Problem: find the biaxial strain in the (001) plane for which the strain normal to the plane of TaW6Mo (P2/m) is -0.82 %, within 0.20 %. Method: calculations with PBEsol, carried out in VASP. The available settings are -2, -1, +1 and +2 %, and no other values can be run.

We start at -1 %. The result is 0.97 %. It is known that a crystal that is stretched in a plane usually gets thinner across it. Since the value so far is too high, this points the search toward +1 %, and that setting gives -0.83 %.

That result is close enough to -0.82 %, and the search stops after two runs. An interpolation between the runs places exactly -0.82 % at about +0.99 %.